Among 10 crystals of space group P312, a crystal with a longitudinal speed of sound of 4.644 km/s, within 0.090 km/s, is sought. Candidates are calculated one after the other with SevenNet-0 in SevenNet 0.13.0.

The volume per atom of each candidate, as known from earlier calculations, is listed in the following table.

```
candidate      volume per atom (Å³)
MoSnPbO6                      15.14
Ta6CN2                        13.73
SrHf2Si6PbO18                 14.03
BaTaSbO6                      16.29
CaMoSnO6                      13.80
SrMnTeO6                      14.03
V6CN2                         10.62
Nb6CN2                        14.00
ScInCu2O4                     13.68
ScAlCu2O4                     11.62
```

The selection is guided by a trend seen in earlier results for crystals of space group P312: where the volume per atom is larger, the longitudinal speed of sound is mostly lower.

A first calculation was made for Nb6CN2, giving 6.774 km/s.

The last result lies above the target, which points to a crystal with a larger volume per atom. BaTaSbO6, at 16.29 Å³, produces 4.583 km/s.

This crystal is therefore taken to be the one sought, and the search is concluded after two runs.